**Search for an effective hole mass target among crystals that contain copper**

Among 11 crystals that contain copper, a crystal is sought whose effective hole mass is 1.00 mₑ ± 0.06 mₑ. Candidates are calculated one by one with PBEsol in GPAW 26.7.0. Known minimum direct gap of the candidates (earlier calculations):

| candidate | structure | minimum direct gap (eV) |
|---|---|---|
| LiCuS | P4_2/mmc | 0.373 |
| NaCuI2 | R-3m | 1.511 |
| Cu2ICl | P3m1 | 0.434 |
| TiZnCu2Se4 | I-42m | 0.569 |
| VCu3S4 | P-43m | 1.388 |
| Lu4Cu4Se7S | Imm2 | 1.256 |
| CuBTe2 | I-42d | 1.096 |
| ScCu3S3 | R-3 | 1.107 |
| CsCu2Cl3 | Cmcm | 1.911 |
| Zn2GaCuS4 | I-42m | 1.235 |
| MgCuAgSiSe4 | I-4 | 0.650 |

Among crystals that contain copper, a larger minimum direct gap has in earlier results mostly gone with a larger effective hole mass. The choice of candidates follows this rule. LiCuS is calculated first. Its effective hole mass is 0.21 mₑ. The result falls short of the target. The next candidate has a larger minimum direct gap: MgCuAgSiSe4 (0.650 eV), giving 0.28 mₑ. Since the value lies below the target, CuBTe2 is chosen for its larger minimum direct gap of 1.096 eV. It yields 0.21 mₑ. The result for CuBTe2 moved away from the target, contrary to the rule of thumb, so the minimum direct gap does not determine the outcome alone. The search continues. Since the value lies below the target, NaCuI2 is chosen for its larger minimum direct gap of 1.511 eV. It yields 0.96 mₑ. The tolerance is met, and this crystal is the one looked for. The search took four runs.